### Which of the crystals of space group I-4 has the required band gap

In this exercise, the band gap of 14 crystals of space group I-4 is calculated candidate by candidate with PBEsol in CP2K, until one is found at 1.53 eV within 0.10 eV. We begin from the values of formation energy found in earlier calculations, which are given for each candidate in the table.

```
candidate    formation energy (eV/atom)
ZrSi4C5                           -0.11
ZnAu2GeTe4                        -0.05
Au2SnPbTe4                         0.03
Hf5SiN8                           -1.61
TlGe2AsN4                          0.44
LaScTa2O8                         -3.24
WMoPb2O8                          -1.94
SnSiO4                            -1.95
Si4GeC5                           -0.13
ZrHfTiSiO8                        -3.29
LiCuHgPbTe4                       -0.33
Al4GaAs5                          -0.40
Ag2SnPbTe4                        -0.02
AlGa4P5                           -0.48
```

Among crystals of space group I-4, a higher formation energy has mostly gone together with a smaller band gap in earlier results. We use this tendency to choose among the candidates.

The first candidate is LiCuHgPbTe4. Its band gap comes out as 0.00 eV. Too low a value calls for a lower formation energy. The next candidate is WMoPb2O8, at -1.94 eV/atom, and it yields 2.71 eV. A straight line through the last two results puts the target at a formation energy of about -1.24 eV/atom. Of the remaining candidates, Hf5SiN8 comes nearest (-1.61 eV/atom), and it gives 1.77 eV. This is too high, so a crystal with a higher formation energy is taken next: AlGa4P5, with a formation energy of -0.48 eV/atom. It gives 1.52 eV. This meets the requirement, and the search is complete after four runs.